## Which of the crystals of space group P6_3/mmc comes closest to the target density

Our aim was to identify, among 15 crystals of space group P6_3/mmc, a crystal with a density of 11.96 g/cm³ to within 0.40 g/cm³. Each candidate's density was calculated in turn with PBE in VASP 6.6.1.

The mean atomic mass of every candidate is already known and is listed in the table below.

| candidate | mean atomic mass (u) |
|---|---|
| Ir3Mo | 168.2 |
| BaSnS3 | 70.4 |
| NbCo3 | 67.4 |
| V3Ga | 55.6 |
| AlP | 29.0 |
| Ti3SiC2 | 32.6 |
| VN | 32.5 |
| Nb2RuC | 74.7 |
| NaNbO2 | 37.0 |
| Ba3CaNb2O9 | 52.1 |
| ScRe2 | 139.1 |
| AlN | 20.5 |
| HfNi2Sb | 104.4 |
| InGe2N | 68.5 |
| Na2Te | 57.9 |

The selection was guided by the trend seen earlier for crystals of space group P6_3/mmc, in which a higher mean atomic mass mostly comes with a higher density. We began with Ba3CaNb2O9 and obtained a density of 5.44 g/cm³. That was lower than wanted, so the search continued with HfNi2Sb, which has a higher mean atomic mass at 104.4 u. Its result was 10.90 g/cm³. The result was too low. We therefore chose a candidate with a higher mean atomic mass, ScRe2 with 139.1 u, and obtained 13.34 g/cm³. Taken together, the results so far and the rule that guided the search place the wanted crystal at a mean atomic mass between 104.4 u and 139.1 u, yet none of the untried candidates falls in that range, so the search ends here without a match. The closest result was that of HfNi2Sb, at 10.90 g/cm³.